### Dependence of the minimum direct gap of Na7LiB4O10 (P1) on biaxial strain in the (001) plane

For Na7LiB4O10 (P1), the biaxial strain in the (001) plane is varied until the minimum direct gap is within 0.01 eV of 4.07 eV. All runs use TPSS in Quantum ESPRESSO 7.5. Structure relaxation was carried out with PBE prior to the calculations reported here. No runs are provided outside the set -2, -1, 0, +1 and +2 %.

A first calculation at 0 % gives 4.11 eV. Since the result exceeds the target and one run cannot show the trend, -1 % is tried next. Result: 4.15 eV.

From the last two points, a straight line predicts the target at about +1.0 %. Running at +1 %, the nearest available value, gives 4.07 eV. This is within the tolerance, and the search ends.